## The lattice parameter c of AlGa3Sb4 (P3m1) and the pressure needed to hit the target

The question was what pressure brings the lattice parameter c of AlGa3Sb4 (P3m1) to 14.0903 Å, give or take 0.0200 Å. I searched for the answer with PBE in VASP 6.6.1. Of all the settings, only 0, 2, 4 and 6 GPa are open to me for runs.

The first calculation was at 6 GPa. It came out at 13.9609 Å. The last result was too low, and since pressure usually shortens the lattice parameters, 4 GPa was the sensible next setting. That run gave 14.0916 Å. Close enough to the target, so I stopped here. Interpolating between the runs, exactly 14.0903 Å would be reached at about 4.02 GPa.